Which share of Se replaced by S brings the mean nearest-neighbour distance of HfSe2 (single layer) to 2.661 Å, within 0.006 Å, was established by successive PBEsol calculations with GPAW. Only the settings 0, 25, 62.5, 87.5 and 100 % can be examined, as the runs are restricted to these values.

The first calculation, at 87.5 %, gives 2.539 Å. The result lies below the target. To find out which way to go, a further run at 100 % was performed, which gives 2.533 Å. The value moved away from the target, and the search therefore turns to 25 %, on the opposite side, yielding 2.605 Å. The previous step fell short of the target, so the setting was taken further, to 0 %, where the value is 2.658 Å. That result falls within the tolerance, which brought the search to an end.